### Minimum direct gap screening across films that contain nitrogen

The task is to find which of 10 films that contain nitrogen has a minimum direct gap of 2.146 eV, within 0.050 eV. Single-candidate runs with PBEsol in Quantum ESPRESSO 7.5 are used.

Values of the mean nearest-neighbour distance from earlier calculations are given for each candidate in the table below.

\begin{tabular}{lrrr}
\hline
candidate & crystal structure & film & mean nearest-neighbour distance (Å) \\
\hline
Si2GeN4(010) & P2\_1/m & 6.0 Å & 1.69 \\
YScIn2N4(010) & C2/m & 6.7 Å & 2.15 \\
GaInAsN(11-20) & P3m1 & 3.8 Å & 2.03 \\
Al2PN(11-20) & P3m1 & 5.2 Å & 1.97 \\
Ba3GaN3(0001) & P6\_3/m & 5.7 Å & 2.22 \\
Li2SnN2(10-11) & P-3m1 & 5.0 Å & 2.07 \\
Al2GaN3(100) & Cmc2\_1 & 4.7 Å & 1.83 \\
BaSrNF(11-20) & R3m & 5.8 Å & 2.43 \\
GaAlN2(11-20) & P3m1 & 7.9 Å & 1.86 \\
TiSiN2O(010) & Cc & 8.7 Å & 1.69 \\
\hline
\end{tabular}

Among films that contain nitrogen, a larger mean nearest-neighbour distance mostly goes with a smaller minimum direct gap, according to earlier results. The choice of the next candidate follows this trend. First, GaInAsN(11-20) is calculated, giving 1.829 eV. Below target, so the next choice is GaAlN2(11-20), with a smaller mean nearest-neighbour distance of 1.86 Å. It yields 2.145 eV. This crystal satisfies the tolerance for the target value 2.146 eV, which ends the search after two runs.